We search 13 crystals of space group Cmcm for one with a minimum direct gap of 1.8 eV, allowing 0.2 eV either way. Each candidate is calculated on its own, with PBEsol in VASP.

For every candidate, the mean atomic mass is known in advance:

\begin{tabular}{lr}
\hline
candidate & mean atomic mass (u) \\
\hline
Zr3N2O3 & 43.7 \\
NaAsF4 & 29.0 \\
LiClO4 & 17.7 \\
Li4PbO4 & 33.2 \\
BaSO4 & 38.9 \\
NaY2CuS4 & 49.1 \\
Ba2SrO3 & 68.4 \\
Si3Sn & 50.7 \\
SrAgPO4 & 41.5 \\
TlCu2Br3 & 95.2 \\
Sn2IF3 & 70.2 \\
NaSbO3 & 38.5 \\
MgCdHF3 & 32.5 \\
\hline
\end{tabular}

To choose well, we use what earlier results show for crystals of space group Cmcm, namely that a higher mean atomic mass mostly comes with a smaller minimum direct gap.

First we calculate LiClO4 and get a minimum direct gap of 6.1 eV.

To bring the value down, we go to a crystal with a higher mean atomic mass: Sn2IF3, at 70.2 u. This gives 2.4 eV.

Since the result is too high, the next candidate should have a higher mean atomic mass. We take TlCu2Br3 (95.2 u) and get 1.8 eV.

So this is the crystal we were looking for, and the search stops here after three runs.